The question was at which biaxial strain in the (100) plane the volume per atom of Ag2SO4 (Fddd) came to 13.542 Å³, within 0.006 Å³. This was answered by r2SCAN calculations in VASP 6.6.1. Runs were possible only at -3, -2, -1 and 0 %.

A first calculation at -3 % gave 13.523 Å³. So far the result was too low. It is known that stretching a crystal usually gives it more volume. On that basis -1 % was chosen next. It gave 13.577 Å³. From a straight line through the last two points, the target lay at about -2.3 %. At -2 %, the nearest available setting, the result was 13.539 Å³. That met the target within the tolerance. The search was closed after three runs.